For ZrHfSi2O8 (I-4m2), the pressure giving a lattice parameter a of 6.5643 Å within 0.0060 Å is located with PBEsol calculations in the unnamed code. Calculations are available only at 0, 3, 6 and 12 GPa.

We start at 0 GPa, which gives 6.5991 Å. The result is too high. It is known that pressure usually shortens the lattice parameters, which points to 6 GPa. The run at 6 GPa gives 6.5352 Å. A linear estimate from the last two runs puts the target at about 3.3 GPa. The nearest setting available is 3 GPa, which gives 6.5659 Å. This meets the target within tolerance, which ends the search.

All runs described above are listed below in the order in which they were performed.

```
pressure (GPa)   a (Å)
0               6.5991
6               6.5352
3               6.5659
```